### Which of the crystals that contain tantalum has the maximum zone-centre phonon frequency without LO shift I want?

I look for a maximum zone-centre phonon frequency without LO shift of 243.0 cm⁻¹, within 20.0 cm⁻¹, among 16 crystals that contain tantalum. The calculations are done with PET-OMat-S in UPET, one crystal at a time. From earlier calculations I already know the mean nearest-neighbour distance of each candidate:

```
candidate,mean nearest-neighbour distance (Å)
TiTaCu2 (Pmmm),2.70
TaNi3 (Fm-3m),2.53
LuTaS2 (P-6m2),2.54
Sc2TaNbN4 (P-6m2),2.22
TaRuCN (P-6),2.05
TiTaMoP3 (P3m1),2.50
Ta2AlCu (Pmmm),2.78
HfTa2VO8 (C222),2.01
NaTaSO2 (P4/mmm),2.24
Zr2TaVSi4 (Pmm2),2.62
Hf3Ta5N8 (Pmm2),2.22
TaGe2Pb2C (P3m1),2.50
TaNb3P4 (Cmmm),2.54
LaTaZn2N4 (I-4m2),2.18
Ta2VN3 (Pmn2_1),2.16
Ta2NbSi3Ge3 (C2),2.62
```

Earlier results tell me that, for crystals that contain tantalum, the maximum zone-centre phonon frequency without LO shift mostly goes down when the mean nearest-neighbour distance goes up. This guides which candidate I try next.

To begin, I calculate TaNb3P4 and obtain a maximum zone-centre phonon frequency without LO shift of 384.1 cm⁻¹.

The result is too high. The next candidate should have a larger mean nearest-neighbour distance, so I take TiTaCu2, with 2.70 Å, and obtain 245.5 cm⁻¹.

That meets the target 243.0 cm⁻¹ within the tolerance, so the search ends with this crystal.